### Finding the biaxial strain in the (100) plane for a target density in AlGaIn2O6 (Cm)

At which biaxial strain in the (100) plane does the density of AlGaIn2O6 (Cm) come to 6.060 g/cm³, within 0.010 g/cm³? This is answered with calculations in VASP 6.6.1, using PBEsol. Calculations are available only at -4.5, -3, -1.5 and 0 %.

The first run is at 0 %. It gives 5.790 g/cm³. The current value is too low. From physics, stretching a crystal usually lowers its density. The search therefore moves to -1.5 %. This run gives 5.868 g/cm³. By a linear estimate, the target lies at about -5.2 %. We take the nearest available setting, -4.5 %. The result is 6.059 g/cm³. The result falls inside the tolerance. The search is complete.